This search looks for the shear strain between [100] and [001] that gives Ba2TiNbO6 (P4/mmm) a mean nearest-neighbour distance of 2.2096 Å ± 0.0006 Å. The runs are made with PET-OMat-S in UPET. Results can be obtained at 0, +2.25, +4.5 and +6.75 % only.

The first run, at +4.5 %, gives 2.2057 Å.

This is too low. One run does not show which way to go, so a second run follows at +2.25 %. It gives 2.2100 Å.

The result is close enough to the target. No further runs are needed.

Interpolation between the runs puts exactly 2.2096 Å at about +2.46 %.